The question addressed here is what strain along [001] under uniaxial stress gives TiN (rock salt) a Fermi velocity of 7.07 ×10⁵ m/s, to within 0.01 ×10⁵ m/s. Each step is a calculation with PBE, carried out in VASP 6.6.1. The available settings are limited to -2, -1, 0, +1 and +2 %.

A first calculation at 0 % returns 7.00 ×10⁵ m/s. This is too low, and a single run does not show which direction to take, so a second run is made at -1 %. It gives 7.04 ×10⁵ m/s.

From a linear estimate the target should lie at roughly -1.8 %. The run is made at -2 %, the closest available setting, and returns 7.07 ×10⁵ m/s. The result falls within the tolerance, which completes the search.